**Selection of a crystal by band gap from crystals that contain hafnium**

We screen 12 crystals that contain hafnium for a band gap of 6.18 eV, within 0.03 eV, calculating one candidate after another with PBE0@PBE in GPAW 26.7.0. The underlying structures come from a prior relaxation with PBE+D3(BJ). For all candidates, the mean atomic mass is known beforehand:

| candidate | structure | mean atomic mass (u) |
|---|---|---|
| HfCl4 | P2/c | 64 |
| Hf3Se2S4 | C2/m | 91 |
| Hf2Se3S | Cm | 104 |
| ZrHf3Se2S6 | Cm | 81 |
| HfSeS | C2/m | 97 |
| Zr2Hf2SnS10 | P-3m1 | 65 |
| Hf4SeS7 | P3m1 | 85 |
| Hf3Se2S4 | Cm | 91 |
| ZrHfSnSe6 | P3m1 | 96 |
| Zr2HfSe6 | R-3 | 93 |
| ZrHf2S6 | R-3 | 71 |
| Hf3SnS8 | P-3m1 | 76 |

Earlier results for crystals that contain hafnium show that those with a higher mean atomic mass mostly have a smaller band gap, which guides the choice. We start with Hf3Se2S4 (C2/m), which gives 2.09 eV. The result is too low. Next is HfCl4, whose mean atomic mass is lower (64 u), giving 6.20 eV. This is within tolerance of the target, 6.18 eV, so this crystal is the one sought. The search took two runs.